The biaxial strain in the (100) plane at which the mean nearest-neighbour distance of MgZnH4O4 (P2/m) reaches 1.2103 Å, within 0.0006 Å, was sought by calculations at the PBE+D4 level with CP2K. Calculations can be performed only at the following settings: -2.4, -1.2, 0, +1.2 and +2.4 %.

Initially, -1.2 % was used, and 1.2045 Å was obtained. A value that is too low has been obtained up to this point. Since stretching a crystal usually moves its atoms apart, the setting +1.2 % is selected next, and the result is 1.2106 Å. This lies within the tolerance, and the search is ended. By interpolation between the runs, exactly 1.2103 Å would be reached at about +1.08 %.